This section describes a search among 11 crystals that contain hafnium for an elastic constant C33 of 322 GPa, allowing 20 GPa. Candidates are calculated one at a time with MACE-MPA-0 in MACE 0.3.16. We begin from the volume per atom of the candidates, taken from earlier calculations and given in the table that follows.

| candidate | structure | volume per atom (Å³) |
|---|---|---|
| HfSn3Se8 | R-3m | 28.105 |
| HfW3Mo2N6 | P-3m1 | 10.343 |
| ZrHfGeSnO8 | I-4 | 11.275 |
| HfNbNi6 | P-6m2 | 12.671 |
| HfTaWC | P-6m2 | 15.116 |
| HfNb2CN2 | P-3m1 | 11.368 |
| HfAu2PbO4 | P-3m1 | 16.081 |
| SrHf2PbO6 | P4/mmm | 14.276 |
| HfNbC2 | P-3m1 | 12.533 |
| HfTiTa2Si4 | R3m | 16.985 |
| HfMo2N3 | P-6m2 | 10.725 |

Earlier results for crystals that contain hafnium show that those with a larger volume per atom mostly have a lower elastic constant C33. We use this to guide the choice among the candidates.

For HfAu2PbO4, the first candidate, the calculation yields 161 GPa. This is too low, so the next candidate should have a smaller volume per atom. We take HfNbC2, with a volume per atom of 12.533 Å³, and obtain 499 GPa. A straight line through the last two results puts the target at a volume per atom of about 14.391 Å³. Of the candidates left, SrHf2PbO6 comes nearest, at 14.276 Å³, and it gives 320 GPa. This crystal therefore meets the target of 322 GPa within the tolerance, and the search ends after three runs.